Using SIESTA and vdW-DF-cx, the band gap of 13 crystals that contain aluminium is calculated one candidate at a time until a value of 6.97 eV within 0.10 eV is found. The table below lists the formation energy of each candidate, taken from earlier calculations.

```
candidate     structure  formation energy (eV/atom)
Sc2AlInN4        P4/mmm                       -1.48
TiAl3O6              R3                       -3.08
Sc2AlAs3          P-6m2                       -0.93
Al4SnC2             R3m                        0.09
MgZnAl2Ga2O8       Imm2                       -2.53
Al2CuAgO4         P-6m2                       -2.13
KNaAl2Te4          I422                       -0.78
Zr10AlCd6Sn       P-31m                       -0.14
AlGaSbN            P3m1                       -0.20
Al2SbAs           P-4m2                       -0.30
Al3Cu3Ir2          C2/m                       -0.43
LiAlF4            P-43m                       -3.30
BaAlSiH            P3m1                       -0.58
```

A trend is known from earlier results for crystals that contain aluminium: a higher formation energy mostly goes with a smaller band gap. It is applied here to guide the choice. For Sc2AlAs3, the first candidate, a band gap of 0.00 eV is obtained. With the result too low, TiAl3O6 is calculated next, as its formation energy of -3.08 eV/atom is lower. The value obtained is 0.00 eV. As the last value lies below the target, LiAlF4, with a lower formation energy of -3.30 eV/atom, follows. It yields 6.97 eV. The target is met by LiAlF4, at 6.97 eV, after three runs.